We want a crystal with a volume per atom of 12.1 Å³, to within 0.1 Å³, from a list of 10 crystals that contain oxygen. The calculations, with CHGNet 0.3.0 in the chgnet package, go one candidate at a time. The following table shows the mean atomic mass of each candidate, a property available before the search begins.

```
candidate  structure  mean atomic mass (u)
Sr2MnSiO6      P-3m1                    35
LaScAl2O6      I-42m                    33
SrTi2PbO6     P4/mmm                    49
Cu4O3       I4_1/amd                    43
ScBiO3          P4mm                    60
La2NiO4       I4/mmm                    57
LiMgVO4         Cmcm                    21
Mn4ZnO8         C2/m                    32
CdO         P4_2/mnm                    64
Nb3MoO6           R3                    47
```

Previous results for crystals that contain oxygen point to a pattern. Those with a higher mean atomic mass tend to have a larger volume per atom, and this pattern steers the search.

The calculation for La2NiO4, the first candidate, gives 14.5 Å³. Too high, so we move to a lower mean atomic mass. The choice is Nb3MoO6, whose mean atomic mass is 47 u, and its result is 12.0 Å³. The value now falls within the accepted range around the target, so this is the crystal the search was after.